This search looks for the pressure that gives K3InCl6 (Fm-3m) a density of 2.605 g/cm³, allowing 0.020 g/cm³. All runs are done in UPET with PET-MAD-S 1.6. Runs are possible only at the following settings: 0, 1.5, 3 and 4.5 GPa.

The first run, at 1.5 GPa, gives 2.478 g/cm³.

3 GPa is chosen next because the value so far is too low and pressure raises the density. It gives 2.596 g/cm³.

This is within the tolerance of the target, and the search stops after two runs.